Among 10 crystals of space group C2, one with an effective hole mass of 0.61 mₑ (tolerance 0.02 mₑ) is sought. Each candidate is calculated in turn at the r2SCAN level in VASP 6.6.1.

Values of band gap for each candidate, from earlier calculations, are listed below.

| candidate | band gap (eV) |
|---|---|
| Sc3Al2InN6 | 1.724 |
| Na2TaNbO6 | 4.348 |
| ScAl2In3N6 | 2.171 |
| Ga3InCd2S8 | 1.528 |
| Si5SnC6 | 1.738 |
| Mg2CdHg3Te6 | 0.741 |
| Si9Ge5 | 0.743 |
| In2Cu2TeS3 | 0.356 |
| ZnIn4CdSe8 | 1.434 |
| AlIn3Sb2As2 | 0.490 |

Among crystals of space group C2, a larger band gap has mostly been found together with a larger effective hole mass in earlier results. This trend is used to select candidates.

Starting with ZnIn4CdSe8, the result is 0.34 mₑ. Below target. Next is Si5SnC6, with a larger band gap (1.738 eV). Result: 0.52 mₑ. Since the value is below the target, ScAl2In3N6 is chosen next for its larger band gap of 2.171 eV. It yields 0.60 mₑ. This is the required crystal. The search is complete after three runs.